Which of the crystals of space group P-43m that contain sulfur has the wanted mean nearest-neighbour distance

The aim is to find, among 10 crystals of space group P-43m that contain sulfur, one with a mean nearest-neighbour distance of 2.7249 Å, within a tolerance of 0.0200 Å. The calculations use PET-OMat-S in UPET and are done one candidate at a time. For all candidates the mean atomic mass is already known. It is listed here.

| candidate | mean atomic mass (u) |
|---|---|
| Li3CrS4 | 25.13 |
| Sc3BePS4 | 33.68 |
| Cu3BiS4 | 65.98 |
| Y3BePS4 | 48.33 |
| Be4Se3S | 38.13 |
| Zn3HgS4 | 65.62 |
| Cd4Te3S | 108.06 |
| Cd4TeS3 | 84.18 |
| Zn3BeS4 | 41.67 |
| Na3CaYS4 | 36.24 |

In earlier results for crystals of space group P-43m that contain sulfur, the mean nearest-neighbour distance was mostly larger when the mean atomic mass was higher. The next candidate is chosen with this in mind.

1. First we calculate Zn3HgS4, which gives 2.3971 Å.
2. The value lies below the target. The next candidate, Cd4Te3S, has a higher mean atomic mass of 108.06 u and yields 2.7132 Å.

So this is the crystal that was looked for, and no further candidates need to be checked.